Using rev-vdW-DF2 in VASP, I searched for the biaxial strain in the (0001) plane at which GaGe2SbTe5 (P3m1) has a volume per atom of 27.95 Å³, with a tolerance of 0.04 Å³. In practice, runs were possible at the following settings and no others: -1.6, -0.8, 0, +0.8 and +1.6 %.

Starting at 0 % gives a value of 28.39 Å³. It is known that stretching a crystal usually gives it more volume. As the result up to this point was too high, this pointed towards −0.8 %, which gave 28.19 Å³.

A linear estimate based on the last two runs gives about −1.76 %. The nearest available setting is −1.6 %, and there the result is 27.97 Å³. As this falls within the tolerance, no further runs were needed.